Calculations with PBEsol in SIESTA search 9 crystals with the fluorite structure that contain hydrogen for a maximum zone-centre phonon frequency without LO shift of 1126 cm⁻¹, within 8 cm⁻¹. One candidate is calculated at a time. The following table shows the mean nearest-neighbour distance for each candidate, taken from earlier calculations.

| candidate | mean nearest-neighbour distance (Å) |
|---|---|
| TiH2 | 1.8974 |
| YH2 | 2.2320 |
| ScH2 | 2.0471 |
| NbH2 | 1.9596 |
| VH2 | 1.8075 |
| TaH2 | 1.9466 |
| LuH2 | 2.1462 |
| ZrH2 | 2.0638 |
| LaH2 | 2.4245 |

Earlier results for crystals with the fluorite structure that contain hydrogen suggest a rule. A larger mean nearest-neighbour distance mostly comes with a lower maximum zone-centre phonon frequency without LO shift. Candidates were chosen with this in mind.

First, ScH2 is tried. It gives a maximum zone-centre phonon frequency without LO shift of 1203 cm⁻¹. The value is too high. The search moves to a larger mean nearest-neighbour distance. LuH2, with 2.1462 Å, gives 1234 cm⁻¹. The result for LuH2 moved away from the target. This goes against the rule of thumb. The mean nearest-neighbour distance is not all that counts. The search continues. We need a lower value and therefore a larger mean nearest-neighbour distance. The next candidate, YH2 (2.2320 Å), yields 1126 cm⁻¹. The crystal meets the condition. The search took three runs.